Searching crystals of space group Cc for a crystal with a given minimum direct gap

For 11 crystals of space group Cc, the minimum direct gap is calculated with r2SCAN+rVV10 in VASP 6.6.1, candidate by candidate, until one reaches 1.1 eV within 0.1 eV. These calculations start from structures relaxed with another method, PBE. For all candidates, the mean atomic mass is known beforehand:

| candidate | mean atomic mass (u) |
|---|---|
| YAlO3 | 32.78 |
| InHgAsS3 | 81.09 |
| YMg2PO6 | 26.45 |
| SiGeN2O | 28.95 |
| SnCO4 | 32.45 |
| NaHgAsS3 | 65.78 |
| YMg2NbO6 | 32.64 |
| AlGaO3 | 28.94 |
| Mg2VAlO6 | 22.25 |
| AgHgAsS3 | 79.93 |
| GaCuSeS | 61.08 |

Among crystals of space group Cc, a higher mean atomic mass mostly goes with a smaller minimum direct gap, according to earlier results. This guides the choice of candidates.

The search starts with YMg2PO6, which gives 4.2 eV. With the value too high, AgHgAsS3 follows, with a higher mean atomic mass of 79.93 u. It yields 1.5 eV. To lower the result, the search moves to a higher mean atomic mass, choosing InHgAsS3 (81.09 u). Its result is 1.1 eV. The value meets the target 1.1 eV within the tolerance, so this crystal is the result of the search.